The question is which of 14 crystals of four elements has a density of 6.366 g/cm³, within 0.100 g/cm³. The density is calculated for one candidate at a time with PBE+D3(BJ) in VASP. Each candidate's mean atomic mass is already available and appears in the table below.

\begin{tabular}{lrr}
\hline
candidate & structure & mean atomic mass (u) \\
\hline
GeSnBi4Te8 & Cm & 146 \\
In2Sb2Te3Se3 & Cm & 109 \\
MgCdSn2O4 & Pm & 55 \\
WMoS2O2 & P-6m2 & 63 \\
Bi2Sb2Te5S & Pm & 133 \\
Mo2TeSeS2 & R3m & 77 \\
W2Mo2Se7S & P3m1 & 95 \\
Ga2In2SeS3 & P3m1 & 68 \\
NbWTe2S2 & P3m1 & 99 \\
ReMoSe2S2 & Pm & 84 \\
LiInNF & R3m & 39 \\
InSbTe2Se & Cm & 114 \\
NbAgP2Se6 & C2 & 74 \\
ScVSe2O2 & P-6m2 & 48 \\
\hline
\end{tabular}

Earlier results for crystals of four elements show that those with a higher mean atomic mass mostly have a higher density. This guides the choice of the next candidate.

Ga2In2SeS3 is calculated first and gives 4.607 g/cm³.

The result is below the target. I turn to a crystal with a higher mean atomic mass, InSbTe2Se (114 u), which gives 6.455 g/cm³.

With this, the crystal that meets the target of 6.366 g/cm³ is found, and the search ends.